**A search among single layers for a given electron affinity**

We searched among 12 single layers for one with an electron affinity of 3.987 eV, within 0.100 eV, calculating the electron affinity with LDA in GPAW for one candidate at a time. Prior to these calculations, the crystal structures were relaxed with r2SCAN+D3(BJ). The following table gives, for each candidate, the band gap known from earlier calculations.

```
candidate  band gap (eV)
As                 0.756
BeCl2              6.193
CdGeBr6            1.397
AlClO              5.836
HfTiSe2S2          0.000
Ge3As2P            1.496
WMoSe4             1.479
ZrHfSe3S           0.451
Hg4TeSO8           2.204
As2S3              2.140
PtSnS4             1.093
Hf3Se5S            0.622
```

The choice of candidates was guided by earlier results for single layers, in which a larger band gap mostly goes together with a smaller electron affinity.

We began with Hf3Se5S, for which the calculation yields 5.246 eV. The value exceeds the target, and we therefore selected As2S3, whose band gap of 2.140 eV is larger. Its calculation gives 3.939 eV. Its value matches the target of 3.987 eV within the tolerance, so this is the crystal that was sought.